Among 11 crystals of space group R-3m, we look for a density of states near the Fermi level of 0.450 states/eV per atom, within 0.020 states/eV per atom. Calculations with LDA (VWN) in FLEUR MaX-R8.1 test the candidates one after another. Structure relaxation was done separately, with rev-vdW-DF2. The mean atomic mass of each candidate is already known:

```
candidate,mean atomic mass (u)
InPbSe,133.7
MnS2,39.7
Sc2Te2Se,84.8
NbS2,52.3
Al4Se3,49.3
VS2,38.4
TaS2,81.7
FeCl2,42.2
InPbTe,149.9
Zr3Te4,112.0
In2SnTe4,122.7
```

We can use a trend here. Earlier results for crystals of space group R-3m show that the density of states near the Fermi level is mostly lower where the mean atomic mass is higher. This points to the next candidate. First up: FeCl2, with a density of states near the Fermi level of 0.833 states/eV per atom. That is too high. So a crystal with a higher mean atomic mass comes next: Zr3Te4, whose mean atomic mass is 112.0 u. It gives 0.762 states/eV per atom. The value is above the target. Next is InPbTe, with a higher mean atomic mass of 149.9 u. It gives 0.226 states/eV per atom. Next comes a linear estimate: a mean atomic mass of about 134.1 u. That points to InPbSe, whose mean atomic mass is 133.7 u. It gives 0.444 states/eV per atom. This is within the tolerance. It is the crystal we were looking for.